Band gap of Si5GeC6 (P3m1) as a function of biaxial strain in the (0001) plane

This section describes a search for the biaxial strain in the (0001) plane that brings the band gap of Si5GeC6 (P3m1) to 1.988 eV, within a tolerance of 0.030 eV. All runs used LAK in VASP 6.6.1. The crystal structures used here had been relaxed beforehand with PBE. The setting can take only the values -4.5, -3, -1.5 and 0 %, and no other values were available for the calculations.

The search begins at -1.5 %, with a result of 2.442 eV.
The result is too high, but with only one point the direction of change is unknown. A second run at -3 % gives 2.250 eV.
The linear estimate based on the last two runs is about -5.0 %. At -4.5 %, the nearest setting available, the result is 2.002 eV.
With this, the target of 1.988 eV is met within the tolerance, and the search is finished after three runs.